## Selecting one of the crystals that contain nickel by its mean nearest-neighbour distance

To find which of 11 crystals that contain nickel has a mean nearest-neighbour distance of 2.473 Å within 0.010 Å, I calculated the candidates one by one with LDA in SIESTA 5.4.2.

I used the already known mean atomic masses of the candidates, collected in the following table.

\begin{tabular}{lrr}
\hline
candidate & structure & mean atomic mass (u) \\
\hline
Co4NiCu2Ru & P2/m & 65.32 \\
NiB & Cmcm & 34.75 \\
CoNiCuIr & P3m1 & 93.35 \\
FeCo2Ni & P2/m & 58.10 \\
FeNiPt2 & P2/m & 126.17 \\
Ni3IrSi4 & Pm & 60.08 \\
Ni3Sn2Sb & P6/mmm & 89.21 \\
CoNi2Cu3Sn2 & Pm & 75.55 \\
Mn2FeNi & P4/mmm & 56.10 \\
Ni3Ge & Cu3Au type & 62.18 \\
Al3NiPt & P3m1 & 66.94 \\
\hline
\end{tabular}

Among crystals that contain nickel, a higher mean atomic mass has mostly gone with a larger mean nearest-neighbour distance in earlier results, and I chose candidates accordingly.

Starting with FeCo2Ni, I obtain 2.430 Å. To raise the result, I turned to Ni3Ge, which has a higher mean atomic mass of 62.18 u. Its result is 2.475 Å. This crystal is therefore the one I was looking for.